# Dependence of the in-plane stress of MgZn2CdS4 (P3m1) on the biaxial strain in the (0001) plane

This section describes how I searched for the biaxial strain in the (0001) plane at which the in-plane stress of MgZn2CdS4 (P3m1) equals −1.21 GPa within 0.20 GPa, with calculations at the PBEsol level in the unnamed code. Only -2, -1, +1 and +2 % can be used as settings.

A first run at +1 % results in 1.13 GPa. I found the value to be too high. As more stretching needs more tensile stress, the next setting to try was −1 %, and it gave −1.19 GPa. This is within the tolerance of the target, so I stopped the search here.